The aim is to find the biaxial strain in the (001) plane that brings the density of NiCu3Pt2 (Cm) to 14.99 g/cm³ within 0.03 g/cm³. We calculate this with EAM in LAMMPS. We compute this quantity only at -3, -2, -1 and 0 %.

Starting at 0 %, we obtain a value of 14.64 g/cm³. Because stretching a crystal usually lowers its density and the present value is too low, we choose −1 % as the next setting. It gives 14.81 g/cm³. Drawing a straight line through the two latest results places the target at about −2.1 %. At the nearest setting, −2 %, we find 14.98 g/cm³. This result lies within the tolerance, and the search ends.

We summarize all of these runs below, in the order in which they were made.

| strain (%) | density (g/cm³) |
|---|---|
| 0 | 14.64 |
| −1 | 14.81 |
| −2 | 14.98 |